The goal is a longitudinal speed of sound of 5.7 km/s, within 0.1 km/s, among 11 crystals of space group P4/mmm. The candidates are calculated one by one with PBEsol in the unnamed plane-wave code.

Earlier calculations already give the mean nearest-neighbour distance of each candidate, as listed in the table below.

| candidate | mean nearest-neighbour distance (Å) |
|---|---|
| Ta4WMo5 | 2.750 |
| BaSrPCl | 3.115 |
| BaSrAsCl | 3.155 |
| Nb4WMo5 | 2.751 |
| TiSF2 | 2.030 |
| AlMo3 | 2.706 |
| Ba2NbInO6 | 2.174 |
| BaSrSbCl | 3.265 |
| NbPtRu2 | 2.731 |
| Ti3TaCu2 | 2.693 |
| Rh2WMo | 2.720 |

To pick candidates, we rely on what earlier results for crystals of space group P4/mmm show: those with a larger mean nearest-neighbour distance mostly have a lower longitudinal speed of sound. Starting with BaSrSbCl, the longitudinal speed of sound is 3.5 km/s. Below target. A candidate with a smaller mean nearest-neighbour distance is taken: Ti3TaCu2, mean nearest-neighbour distance = 2.693 Å, giving 4.8 km/s. From a straight line through the previous two points, the target should correspond to a mean nearest-neighbour distance near 2.297 Å. Ba2NbInO6, with 2.174 Å, is the closest candidate left and comes out at 6.2 km/s. The search ends here without a match. Going by the results so far and the rule that guided the search, the crystal we are after should have a mean nearest-neighbour distance between 2.174 Å and 2.693 Å, but none of the candidates we have not yet tried falls in that range. The closest result came from Ba2NbInO6, at 6.2 km/s.